We want a minimum direct gap of 4.13 eV for HfSiO4 (I4_1/amd), within 0.03 eV. The setting to change is the thickness of a film with (110) faces. All runs are LDA calculations in SIESTA 5.4.2. We did not relax the structures again. They had been relaxed with PBEsol before. Only a fixed set of settings can be used. These are 4.6, 7, 9.3 and 11.6 Å.

We begin with 11.6 Å and obtain 4.45 eV. The first run already sat at an end of the range and came out too high. So the search can only move in one direction. We try 9.3 Å next. It gives 4.35 eV. The last step went the right way, but not far enough. So we go on to 4.6 Å. It gives 3.89 eV. The runs at 4.6 Å and 9.3 Å bracket the target. The next run is at 7 Å, in between. The result is 4.15 eV. It is within the tolerance. So four runs were enough to reach the target.